The aim is to find, among 14 crystals that contain cobalt, one with a mean nearest-neighbour distance of 2.0431 Å within 0.0100 Å. Candidates are calculated one after the other with PBE in VASP 6.6.1.

Each candidate's mean atomic mass is known beforehand and is given here.

```json
[
  {"candidate": "Co7Cu3", "structure": "P3m1", "mean atomic mass (u)": 60.32},
  {"candidate": "La2MnCoO6", "structure": "R-3", "mean atomic mass (u)": 48.77},
  {"candidate": "CoPt3Ge4", "structure": "Pm", "mean atomic mass (u)": 116.84},
  {"candidate": "Al4CoNi2Ru", "structure": "R-3m", "mean atomic mass (u)": 48.16},
  {"candidate": "FeCoNi9Pt", "structure": "P4mm", "mean atomic mass (u)": 69.84},
  {"candidate": "Al6Co2RhIr3", "structure": "P-3m1", "mean atomic mass (u)": 79.94},
  {"candidate": "Co2RhIr", "structure": "Pmm2", "mean atomic mass (u)": 103.25},
  {"candidate": "Fe2Co3Au3", "structure": "Pmmm", "mean atomic mass (u)": 109.92},
  {"candidate": "Ti3CoSi3Ge", "structure": "Pm", "mean atomic mass (u)": 44.93},
  {"candidate": "LuGa5Co", "structure": "P4/mmm", "mean atomic mass (u)": 83.22},
  {"candidate": "CoNiGe", "structure": "P3m1", "mean atomic mass (u)": 63.42},
  {"candidate": "NbCo2", "structure": "CdI2 type", "mean atomic mass (u)": 70.26},
  {"candidate": "ZnCo3Si5", "structure": "P3m1", "mean atomic mass (u)": 42.51},
  {"candidate": "TiAl2Co2W", "structure": "Pm", "mean atomic mass (u)": 67.26}
]
```

For crystals that contain cobalt, earlier results indicate that the mean nearest-neighbour distance is mostly larger where the mean atomic mass is higher. The choice of candidates follows this. The search begins with CoPt3Ge4. Its mean nearest-neighbour distance is 2.4544 Å. This is too high, so a crystal with a lower mean atomic mass is next: La2MnCoO6, with a mean atomic mass of 48.77 u. It gives 2.0395 Å. With a result inside the tolerance, this is the crystal sought, found after two runs.